# Finding the thickness of a film with (110) faces that gives Li2S (antifluorite) a set ionisation energy

At which thickness of a film with (110) faces would the ionisation energy of Li2S (antifluorite) come to 5.40 eV, within 0.01 eV? We answered this with PBE runs in the unnamed plane-wave code. The available runs covered 4, 6.1, 8.1 and 10.1 Å and no other settings.

At 4 Å, the first result was 5.24 eV.

With the first run at one end of the range and its value too low, the remaining settings all lay on one side. We ran 8.1 Å next and obtained 5.40 eV.

It was within the tolerance, so the search stopped there.